**The ionisation energy of films with (10-10) faces that contain sulfur and the selection of a candidate**

To find which of 9 films with (10-10) faces that contain sulfur reaches an ionisation energy of 5.2 eV within 0.1 eV, the candidates are calculated one by one with r2SCAN in GPAW. For each candidate, the band gap is already known from earlier calculations and is given in the following table.

```json
[
  {"candidate": "MgS(10-10)", "crystal structure": "P6_3mc", "film": "10.4 Å", "band gap (eV)": 0.91},
  {"candidate": "HgS(10-10)", "crystal structure": "wurtzite", "film": "7.2 Å", "band gap (eV)": 0.95},
  {"candidate": "ZnS(10-10)", "crystal structure": "wurtzite", "film": "6.6 Å", "band gap (eV)": 2.89},
  {"candidate": "CdS(10-10)", "crystal structure": "NiAs type", "film": "9.9 Å", "band gap (eV)": 1.07},
  {"candidate": "Cd2SeS(10-10)", "crystal structure": "P6_3mc", "film": "7.3 Å", "band gap (eV)": 1.45},
  {"candidate": "Zr2HfS6(10-10)", "crystal structure": "P-3m1", "film": "8.1 Å", "band gap (eV)": 1.57},
  {"candidate": "ZnPbSeS(10-10)", "crystal structure": "P6_3mc", "film": "3.4 Å", "band gap (eV)": 1.75},
  {"candidate": "Mg3Se2S(10-10)", "crystal structure": "P-3m1", "film": "13.1 Å", "band gap (eV)": 1.26},
  {"candidate": "BeS(10-10)", "crystal structure": "wurtzite", "film": "8.9 Å", "band gap (eV)": 4.04}
]
```

The choice of the next candidate draws on earlier results for films with (10-10) faces that contain sulfur: there, a larger band gap mostly accompanies a higher ionisation energy. First, Zr2HfS6(10-10) is calculated, giving an ionisation energy of 6.8 eV. With the value too high, HgS(10-10) follows, having a smaller band gap of 0.95 eV. It gives 5.8 eV. Too high a result points to a smaller band gap, and MgS(10-10), at 0.91 eV, is calculated next, yielding 4.5 eV. After three runs, the search ends without a match. Going by the results so far and the rule that guided the search, the wanted crystal should have a band gap between 0.91 eV and 0.95 eV, yet none of the untried candidates falls in that range. The closest result was that of HgS(10-10), with 5.8 eV.